The aim was to find the pressure at which the Fermi velocity of PtBi (NiAs type) came to 8.827 ×10⁵ m/s, within 0.009 ×10⁵ m/s. The runs used rev-vdW-DF2 in CP2K. Only a fixed set of settings was available for the simulations: 0, 1.5, 3 and 4.5 GPa.

Starting at 0 GPa, the calculation returned 8.710 ×10⁵ m/s. An extreme setting opened the search and produced a value below the target. The next step therefore went the only way left, to 3 GPa, where the result was 8.830 ×10⁵ m/s. This result fell within the tolerance, so no further runs were needed. In all, the search took two runs. The runs, interpolated, placed exactly 8.827 ×10⁵ m/s near 2.92 GPa.